The maximum atomic spin moment is to be 2.5 μB, within 0.1 μB, for one of 9 crystals of space group Pmmm. Candidates are calculated singly with LDA, using GPAW. All structures were first relaxed using PBEsol. Earlier calculations give the density of states near the Fermi level of each candidate, listed below.

```
candidate	DOS within 0.2 eV of the Fermi level (states/eV per atom)
Fe2PdPt	0.7
Co3Ni2Ru	1.4
CoNi2Pt	1.3
FeCo3	1.3
FeCo2Pd	1.0
CoCuPdPt	1.5
Co3Cu2Ru	1.1
FeCo2Pt	1.1
FePd2Pt	1.0
```

Earlier results suggest that, for crystals of space group Pmmm, a higher density of states near the Fermi level usually comes with a smaller maximum atomic spin moment, so we choose accordingly.

We begin with Co3Cu2Ru, which gives 1.6 μB.

Since the value falls short of the target, we choose a lower density of states near the Fermi level: Fe2PdPt (0.7 states/eV per atom), which gives 2.8 μB.

Since the value exceeds the target, we choose a higher density of states near the Fermi level: FeCo2Pd (1.0 states/eV per atom), which gives 2.5 μB.

That matches the target within the tolerance, and the search is complete after three runs.